## Searching among crystals of four elements for a crystal with a given minimum direct gap

The task is to pick from 12 crystals of four elements one whose minimum direct gap is 4.61 eV, to within 0.10 eV. I run r2SCAN0 calculations in the unnamed plane-wave code for one candidate after another. I took the crystal structures from earlier relaxations with r2SCAN. For every candidate the mean atomic mass is known beforehand:

```
candidate   structure  mean atomic mass (u)
RbMg2AsSe       I-4m2                  57.6
CdAg2SnTe4      I-42m                 119.7
Y2HfTiO7           Cm                  46.9
In5SbAsP3         R3m                  86.4
ScInCdO4          R3m                  48.0
AlInBP3            Cm                  40.9
Pb4Te2SeS      P4/mmm                 149.4
AlInBAs3           Cm                  62.9
Na2LiRh3O6       C2/m                  38.1
Ga5AsP3N         Imm2                  53.0
Ga5SbAsP3         R3m                  63.8
RbCa2AsSe       I-4m2                  63.9
```

In earlier results for crystals of four elements, the minimum direct gap is mostly smaller when the mean atomic mass is higher. This tells me which candidate to try. First I calculate Pb4Te2SeS: 0.98 eV. To bring the value up I need a lower mean atomic mass, so I calculate RbCa2AsSe (63.9 u) and find 2.29 eV. The result is below the target. Next I try Na2LiRh3O6, whose mean atomic mass is lower (38.1 u), and obtain 4.60 eV. This crystal meets the requirement, and the search ends.